Among 9 crystals of space group I4/mmm, we look for a band gap of 5.5 eV within 0.1 eV, running HSEsol calculations in VASP for one candidate at a time. All structures have already been relaxed with PBEsol, and we use them as they are.

We already know the mean atomic mass of all candidates, as the following table shows.

| candidate | mean atomic mass (u) |
|---|---|
| Sr2TiO4 | 41.01 |
| Li3ICl2 | 36.44 |
| Ba4Zr2SnPbO12 | 62.48 |
| Lu2InN3 | 84.46 |
| Sn5Te3S2 | 104.05 |
| Sc2InN3 | 41.13 |
| SnPb4Se5 | 134.24 |
| Bi2SeO2 | 105.79 |
| Pb5Te4S | 157.85 |

For crystals of space group I4/mmm, earlier results show that the band gap mostly falls as the mean atomic mass rises, with a higher mean atomic mass giving a smaller band gap. This steers the search. Our first calculation, for SnPb4Se5, yields a band gap of 0.3 eV. Too low. We therefore turn to Sr2TiO4, whose mean atomic mass is lower at 41.01 u, and obtain 3.4 eV. The result is too low, so we move to a crystal with a lower mean atomic mass: Li3ICl2, with 36.44 u. It gives 5.5 eV. With this result the crystal matches 5.5 eV, and the search stops after three runs.